Target: a volume per atom of 32.668 Å³, with a tolerance of 0.700 Å³, from a pool of 12 crystals of space group I-42m. We calculate candidates one by one with PET-OMAD-S in UPET 0.3.1.

Here is the mean atomic mass of every candidate, which we know beforehand.

| candidate | mean atomic mass (u) |
|---|---|
| Cs2HgSnTe4 | 137 |
| Al2CuAgS4 | 44 |
| Ga4AsP3 | 56 |
| LaYAl2O6 | 38 |
| VCu3S4 | 46 |
| Rb2HgSnTe4 | 125 |
| K2HgSnTe4 | 113 |
| K2AlInTe4 | 91 |
| Li3AsTe4 | 76 |
| Al4Ga4Sb6PN | 73 |
| ZnCu2SiTe4 | 91 |
| AlAgHg2Se4 | 106 |

Among crystals of space group I-42m, a higher mean atomic mass has mostly gone with a larger volume per atom in earlier results. That guides which candidate we try. First up is LaYAl2O6, which gives 10.537 Å³. The result falls short, so we pick Rb2HgSnTe4, whose mean atomic mass is higher at 125 u. We get 35.025 Å³. Fit a straight line to the last two results and the target falls at a mean atomic mass of roughly 117 u. We take K2HgSnTe4, with 113 u, and get 32.942 Å³. So this crystal is the one we were looking for.